The question here is which biaxial strain in the (001) plane brings the minimum direct gap of Cs2SnPbI6 (P4/m) to 0.673 eV within 0.010 eV. It is answered with PBEsol calculations in VASP. The choice is limited to -3, -2, -1 and 0 %, because runs were possible only at these settings.

At 0 %, the first calculation gives 0.739 eV. With the first run at the limit of the range and its value too high, only the settings on the far side were left to try. −2 % came next and gave 0.590 eV.

The last two runs give a linear estimate of about −0.9 %. The nearest setting to this is −1 %, where the result is 0.669 eV. The difference from the target is within the tolerance, and the search was complete after three runs.